**Screening crystals that contain iridium by net spin moment per atom**

Among 14 crystals that contain iridium, we look for a crystal whose net spin moment per atom equals 0.977 μB within 0.040 μB. Each candidate is calculated in turn with LDA in SIESTA 5.4.2.

Earlier calculations provide the density of states near the Fermi level for every candidate, as the following table shows.

```
candidate    structure  DOS within 0.2 eV of the Fermi level (states/eV per atom)
AlCoCuIr          P3m1                                                      0.936
Co3Ir3W2          Amm2                                                      0.785
Al2CoIr         P4/mmm                                                      0.351
CdCoIrSi          P4mm                                                      0.539
Mn6NiIr         P4/mmm                                                      1.297
CoCuRhIr          P3m1                                                      1.082
Fe2NiIr           P2/m                                                      1.408
CoIrSb2O6         P4mm                                                      0.554
Co4Ni2Ir            Cm                                                      1.331
CoCuAgIr          P3m1                                                      1.022
CrIr3       Cu3Au type                                                      0.710
Co4NiCu2Ir        P2/m                                                      1.326
CoNiCuIr          P3m1                                                      1.158
FeIr2Sn        Heusler                                                      1.488
```

We rely on earlier results for crystals that contain iridium, in which a higher density of states near the Fermi level mostly accompanies a larger net spin moment per atom, to select among the candidates.

The search begins with CrIr3, which yields 0.262 μB.

The value falls short of the target, and we choose Co4Ni2Ir, whose density of states near the Fermi level is higher at 1.331 states/eV per atom. It gives 0.978 μB.

The result identifies this crystal as the one sought.